Search among 9 crystals of three elements for a formation energy of −2.8115 eV/atom, within 0.1000 eV/atom. Method: revPBE in SIESTA 5.4.2, one candidate per run.

Previously calculated mean nearest-neighbour distances of the candidates are as follows.

```json
[
  {"candidate": "TiSiO4", "structure": "C2", "mean nearest-neighbour distance (Å)": 1.7160},
  {"candidate": "Ir4Si3Ge", "structure": "Pm", "mean nearest-neighbour distance (Å)": 2.4523},
  {"candidate": "HfCo3C2", "structure": "P6/mmm", "mean nearest-neighbour distance (Å)": 2.1618},
  {"candidate": "CaTi2O4", "structure": "Cmcm", "mean nearest-neighbour distance (Å)": 2.0712},
  {"candidate": "ScAlN2", "structure": "R-3m", "mean nearest-neighbour distance (Å)": 2.1383},
  {"candidate": "CaSiO3", "structure": "cubic perovskite", "mean nearest-neighbour distance (Å)": 1.9696},
  {"candidate": "TaVC2", "structure": "P-6", "mean nearest-neighbour distance (Å)": 2.0827},
  {"candidate": "Al3P2N", "structure": "P3m1", "mean nearest-neighbour distance (Å)": 2.1579},
  {"candidate": "Co3IrSi4", "structure": "R3", "mean nearest-neighbour distance (Å)": 2.3610}
]
```

For crystals of three elements, earlier results indicate that mean nearest-neighbour distances and formation energies mostly rise together. Candidates are chosen accordingly.

1. First candidate: Al3P2N. Its formation energy is −0.6132 eV/atom.
2. A candidate with a smaller mean nearest-neighbour distance should bring the value down. The next one is TiSiO4, whose mean nearest-neighbour distance is 1.7160 Å, and it gives −2.7816 eV/atom.

This crystal matches the target of −2.8115 eV/atom. The search ends after two runs.